Finding a crystal with a given Young's modulus among crystals of space group Pmm2

We are looking for a Young's modulus of 218.79 GPa, within 9.00 GPa, among 14 crystals of space group Pmm2. The Young's modulus is calculated for one crystal at a time, with PET-OMat-S in UPET. Earlier calculations give the volume per atom for each candidate, as listed here.

| candidate | volume per atom (Å³) |
|---|---|
| NiPtW2 | 14.601 |
| MgZnCd2Te3Se | 32.325 |
| MnFe2Ni5Pt4 | 12.759 |
| Co4Cu5Pt3 | 12.728 |
| Ni3Pd3Sn2 | 14.841 |
| AlNi6Bi | 12.611 |
| Co4Ni2Cu5Pt | 11.729 |
| Si2GeSn | 24.696 |
| MnFeNi5Pd | 11.807 |
| VWC2 | 9.903 |
| Cd2Hg2Te2SeS | 32.403 |
| Al4NiCu2Pt | 13.373 |
| Fe2Co2Ni3Pd | 11.610 |
| TaAgIrMo | 16.136 |

This trend holds for crystals of space group Pmm2 in earlier results: a larger volume per atom mostly comes with a lower Young's modulus. It helps us decide which candidate to try.

As a first try we take Al4NiCu2Pt. The calculated Young's modulus is 117.67 GPa.

Since the result is too low, VWC2 comes next. Its volume per atom of 9.903 Å³ is smaller. The calculation gives 500.21 GPa.

From the last two results, a straight line points to a volume per atom of about 12.456 Å³. Among those left, AlNi6Bi is closest with 12.611 Å³. The calculation gives 120.92 GPa.

The last two results define a straight line that meets the target at a volume per atom of around 11.912 Å³. The nearest remaining crystal is MnFeNi5Pd (11.807 Å³), which gives 219.52 GPa.

This crystal fits the target, and the search is done.